At which strain along [110] under uniaxial stress does the minimum direct gap of CdPbF4 (P4/mmm) reach 3.444 eV, within 0.005 eV? We answer this with PBEsol calculations in GPAW. Before these calculations, all structures had been relaxed with PBE. Only a fixed set of settings can be used. These are -1.5, 0, +1.5 and +3 %.

We start at 0 %. The result is 3.409 eV. This is too low. One run does not show which way to go, so we try −1.5 %. It gives 3.441 eV. It is within the tolerance. So two runs were enough to reach the target.